## Tuning the band gap of Hf2CN4 (P-3m1) by thickness of a film with (10-11) faces

The task is to find the thickness of a film with (10-11) faces for which the band gap of Hf2CN4 (P-3m1) equals 2.991 eV, allowing 0.010 eV. Runs are done with r2SCAN+D3(BJ)-ATM in the unnamed code. We are restricted to 5.7, 8.5, 11.3 and 14.2 Å. Any other setting cannot be run.

First run at 8.5 Å: 3.175 eV.

Result above target, direction not yet known. A further run at 14.2 Å gives 2.996 eV.

That meets the target of 2.991 eV within tolerance. No further runs needed.